### A target maximum zone-centre phonon frequency without LO shift among crystals of space group Cm

A maximum zone-centre phonon frequency without LO shift of 185.6 cm⁻¹, to within 10.0 cm⁻¹, is wanted from among 11 crystals of space group Cm. The maximum zone-centre phonon frequency without LO shift is worked out in UPET 0.3.1 with PET-OMat-S+D3(BJ), one crystal at a time. The table lists the mean nearest-neighbour distance for each candidate, taken from earlier calculations.

| candidate | mean nearest-neighbour distance (Å) |
|---|---|
| Sn5Se7S3 | 2.66 |
| Ga3InSe4 | 2.50 |
| Cd5HgSeS5 | 2.55 |
| Sc2In2BN5 | 1.93 |
| Cs6ZnSnTe6 | 3.13 |
| HfPt2Se5S | 2.51 |
| Ga2TeSe | 2.51 |
| In3SbAs2 | 2.68 |
| GaIn3Te2Se2 | 2.66 |
| Al2SeS | 2.36 |
| Al2InSb2As | 2.57 |

For crystals of space group Cm, earlier results link a larger mean nearest-neighbour distance with a lower maximum zone-centre phonon frequency without LO shift in most cases. That trend steers the choice of candidate.

First candidate: Al2InSb2As. It gives 342.6 cm⁻¹. Too high. The next candidate should have a larger mean nearest-neighbour distance, so In3SbAs2 (2.68 Å) is tried. It gives 210.8 cm⁻¹. That is too high, so next comes a crystal with a larger mean nearest-neighbour distance: Cs6ZnSnTe6, at 3.13 Å. It gives 191.4 cm⁻¹. This crystal is the one sought. The search is complete after three runs.